Which thickness of a hydrogen-capped film with (110) faces gives the wanted electron affinity for SiC (zinc blende)

The electron affinity of SiC (zinc blende) should come to 2.4 eV, within 0.1 eV. The question is which thickness of a hydrogen-capped film with (110) faces achieves this. Runs with PBE in GPAW are used to find out. Relaxation of the structures was done first, with PBEsol. Only 4.6, 7.7, 10.8 and 13.9 Å can be used. Other settings are not available for runs.

The search starts at 10.8 Å. The result is 3.2 eV.

Too high so far. To find the direction, the next run is at 13.9 Å. The result is 3.3 eV.

The change made things worse. A run on the opposite side, at 4.6 Å, gives 2.4 eV.

The target is met. The search ends here, after three runs.

The table lists all runs described above. They appear in the order they were made.

```
thickness (Å)  electron affinity (eV)
10.8                              3.2
13.9                              3.3
4.6                               2.4
```